# Identification of a crystal of prescribed bulk modulus among crystals with the cubic perovskite structure that contain oxygen

A bulk modulus of 122 GPa, within 2 GPa, was sought among 11 crystals with the cubic perovskite structure that contain oxygen by calculating one candidate at a time with r2SCAN in the unnamed plane-wave code.

The following table gives the mean nearest-neighbour distance of the candidates, taken from earlier calculations.

| candidate | mean nearest-neighbour distance (Å) |
|---|---|
| BaTiO3 | 2.1625 |
| PbTiO3 | 2.1305 |
| PbZrO3 | 2.2521 |
| AlRuO3 | 1.9855 |
| BaPbO3 | 2.3241 |
| CaSiO3 | 1.9334 |
| LaAlO3 | 2.0503 |
| BaRuO3 | 2.1772 |
| AlInO3 | 1.9846 |
| BaZrO3 | 2.2767 |
| TiInO3 | 2.1014 |

Earlier results for crystals with the cubic perovskite structure that contain oxygen show that those with a larger mean nearest-neighbour distance mostly have a lower bulk modulus. This relation was used to guide the choice of candidates.

The first candidate is PbZrO3, whose bulk modulus was calculated as 171 GPa. The target having been exceeded, BaPbO3 was chosen for its larger mean nearest-neighbour distance of 2.3241 Å. Its calculation gave 121 GPa. Since the result corresponds to the target of 122 GPa, this crystal was taken as the one sought.